Using r2SCAN in VASP 6.6.1, we search for the pressure that brings the lattice parameter a of BiO2 (P4_2/mnm) to 5.1113 Å, accepting any result within 0.0060 Å. We can run the calculation at 0, 2, 4 and 8 GPa, but not at settings between these values.

The first run, at 4 GPa, gives 5.0515 Å. Our current value was too low. Physics helps here: pressure usually shortens the lattice parameters. That fixes the side of the next setting, 0 GPa, and the run there gave 5.1107 Å. That result falls inside the tolerance, and the search ends after two runs.